YSc2InN4 (Pmmm): mean nearest-neighbour distance controlled by biaxial strain in the (100) plane

Target: a mean nearest-neighbour distance of 2.331 Å ± 0.001 Å for YSc2InN4 (Pmmm). Setting varied: biaxial strain in the (100) plane. Method: MACE-MPA-0, run in MACE 0.3.16. Only the settings 0, +1, +2 and +3 % are available for runs.

At 0 % the first run gives 2.311 Å. +2 % is chosen next, because the value is too low and stretching a crystal usually moves its atoms apart. It gives 2.324 Å.

The last two runs give a linear estimate of about +3.1 %. At +3 %, the nearest available setting, the result is 2.331 Å. The result is close enough to 2.331 Å, and the search is complete after three runs.